For SiGe (zinc blende), the share of Ge replaced by C is sought at which the longitudinal speed of sound equals 12.0 km/s to within 0.3 km/s. The calculations employ PBEsol and were run in VASP. The runs are restricted to 0, 25, 75 and 100 %, and no other settings are available.

The initial run was made at 0 % and produced 6.3 km/s. The starting setting was the most extreme one available. Its value fell short of the target. Settings on the far side do not exist, so the search moved the other way. With 25 %, the value is 6.9 km/s. As the last step did not go far enough, though in the right direction, the next setting was 75 %. It produced 9.2 km/s. The last step went in the right direction but not far enough, so the next run was made further on, at 100 %. It gave 12.1 km/s. The search is therefore complete, having required four runs in total. An interpolation between the runs indicates that a value of exactly 12.0 km/s corresponds to roughly 99.1 %.

The following table records each of these runs in the sequence in which it was performed.

```json
[
  {"share replaced (%)": 0, "longitudinal speed of sound (km/s)": 6.3},
  {"share replaced (%)": 25, "longitudinal speed of sound (km/s)": 6.9},
  {"share replaced (%)": 75, "longitudinal speed of sound (km/s)": 9.2},
  {"share replaced (%)": 100, "longitudinal speed of sound (km/s)": 12.1}
]
```